A target minimum direct gap and where to find it among crystals that contain tungsten

Among 9 crystals that contain tungsten, one is sought whose minimum direct gap is 1.482 eV within 0.020 eV. Calculations with LDA in VASP are run on one candidate after another. The crystal structures were relaxed beforehand with r2SCAN+rVV10.

The mean atomic mass of every candidate is already known and listed below.

```
candidate         mean atomic mass (u)
WMo3Te8 (Pmm2)                     124
WMoSeS3 (Pm)                        76
WMo3Se8 (Pmm2)                      92
WMo3S8 (Pmm2)                       61
WMoTeS3 (P2_1/m)                    84
WMoTeSe3 (Cm)                      107
WMoTe4 (Cm)                        132
WMo3Te5S3 (Cm)                     100
W2Mo2TeSe7 (Cm)                    103
```

For crystals that contain tungsten, the mean atomic mass and the minimum direct gap have mostly moved in opposite directions in earlier results. So we pick candidates with that in mind. Candidate one is WMoTeS3, which gives 1.194 eV. That is below the target. A crystal with a lower mean atomic mass should help, so WMo3S8 (61 u) is next, giving 1.501 eV. This crystal meets the target, and we stop.